Finding a crystal with a given effective hole mass among crystals that contain germanium

Which of 8 crystals that contain germanium has an effective hole mass of 1.15 mₑ, within 0.03 mₑ? The effective hole mass is calculated for one candidate at a time with rev-vdW-DF2 in Quantum ESPRESSO 7.5. The table below lists the band gap for each candidate. These values come from earlier calculations.

\begin{tabular}{lr}
\hline
candidate & band gap (eV) \\
\hline
ScGe2BiTe5 (P3m1) & 0.603 \\
Ge4TeSe2S (Cm) & 0.621 \\
Ge2O3 (Cmcm) & 2.300 \\
GeBi2Sb2S7 (P3m1) & 0.449 \\
GeSn3O4 (P2\_1) & 1.455 \\
Ge3SnSe4 (Cc) & 0.681 \\
Ge5O6 (P2\_1/c) & 2.138 \\
GeSnPCl (Pmn2\_1) & 0.923 \\
\hline
\end{tabular}

Earlier results for crystals that contain germanium show that those with a larger band gap mostly have a larger effective hole mass. This rule guides the choice of the next candidate.

Starting with Ge4TeSe2S, we obtain 0.42 mₑ. This is too low, so the next candidate should have a larger band gap. We take GeSn3O4, whose band gap is 1.455 eV. It gives 1.17 mₑ. This result is within the tolerance, so this is the crystal being sought.